Task: find which of 14 films with (010) faces has an ionisation energy of 5.711 eV, within 0.100 eV. The ionisation energy is calculated for one candidate at a time with LDA in VASP. Prior to these calculations, all structures had been relaxed with PBEsol. Starting point: band gap per candidate, from earlier calculations.

```
candidate	crystal structure	film	band gap (eV)
Hg6Te5Se(010)	Cm	13.7 Å	0.2
AlIn2As3(010)	Imm2	18.9 Å	0.7
PbF2(010)	Pnma	7.7 Å	4.3
SiGeO4(010)	Cmmm	15.3 Å	2.3
Y2Sc2InN5(010)	Immm	9.3 Å	0.6
Ge2BiSbTe5(010)	Cm	6.1 Å	0.7
GeSnTe2(010)	Cm	8.6 Å	0.4
HfSnO4(010)	Cmmm	13.6 Å	1.7
AlGa2In2P5(010)	Imm2	7.9 Å	1.0
Al3InN4(010)	Cm	8.0 Å	1.6
Cu2GeS3(010)	Cc	11.1 Å	0.4
Ge3TeSeS(010)	Cm	4.0 Å	0.9
ScAl2InO6(010)	P2_1/c	7.7 Å	2.3
SnS(010)	Pnma	4.0 Å	1.1
```

In earlier results for films with (010) faces, band gaps and ionisation energies mostly moved in the same direction: a larger band gap, a higher ionisation energy. This trend guides the selection here. Run 1: SiGeO4(010), 7.995 eV. The value exceeds the target. Next is Hg6Te5Se(010), which has a smaller band gap (0.2 eV). Result: 5.045 eV. The result is too low. AlIn2As3(010), with a larger band gap (0.7 eV), follows and gives 5.152 eV. Since the result is below target, SnS(010) is chosen for its larger band gap of 1.1 eV. It gives 5.359 eV. Linear estimate from the last two points: band gap about 1.8 eV. The closest remaining candidate is HfSnO4(010), at 1.7 eV, which yields 7.648 eV. This is too high, so a crystal with a smaller band gap is next: Al3InN4(010), with 1.6 eV. It gives 5.741 eV. The search ends here with this crystal. Total: six runs.